In this exercise, the biaxial strain in the (0001) plane is varied until the volume per atom of ScAuSi (P-6m2) equals 17.613 Å³ within 0.020 Å³. The values are calculated with r2SCAN using VASP 6.6.1. The admissible settings for a run are -1.5, -1, -0.5 and 0 %. No other values can be treated.

Starting at 0 %, we obtain 17.710 Å³. As the value found so far is too high and stretching a crystal usually gives it more volume, the search continues with -0.5 %. The result at this setting is 17.601 Å³. The result therefore meets the target within the tolerance. In total, two runs were needed. An interpolation between the runs places the exact value 17.613 Å³ at roughly -0.445 %.